**Screening crystals of four elements by density**

This search runs through 8 crystals of four elements, one calculation at a time, until one has a density of 7.24 g/cm³, within 0.20 g/cm³. All calculations use PBE+D3(BJ) in GPAW 26.7.0.

The mean atomic mass of every candidate is already known and is listed in the table below.

```
candidate   structure  mean atomic mass (u)
CaMgCd2Cl8       P2/m                    48
Hf2SiGeTe8         Cm                   123
ReMo3SeS7        P3m1                    65
HgPbTeSe          R3m                   154
ReMoSn2S8        P3m1                    65
GaIn3TeSe3         Cm                    97
Na2Al2Se3S       P3m1                    46
TaWMo2Te8          Pm                   131
```

In earlier results for crystals of four elements, the mean atomic mass and the density have mostly risen together, so that a higher mean atomic mass meant a higher density. The search follows this trend. The first candidate is Na2Al2Se3S, whose density comes out at 3.15 g/cm³. This is too low, so the next candidate should have a higher mean atomic mass: TaWMo2Te8, with 131 u. It gives 8.98 g/cm³. Following a straight line through the latest pair of results gives a mean atomic mass of about 106 u. At 97 u, GaIn3TeSe3 is the closest candidate left, and it gives 5.50 g/cm³. A straight line through the last two results puts the target at a mean atomic mass of about 114 u. Of the candidates left, Hf2SiGeTe8 comes nearest (123 u), and it gives 7.41 g/cm³. The value now falls within the accepted range around the target, so this is the crystal the search was after.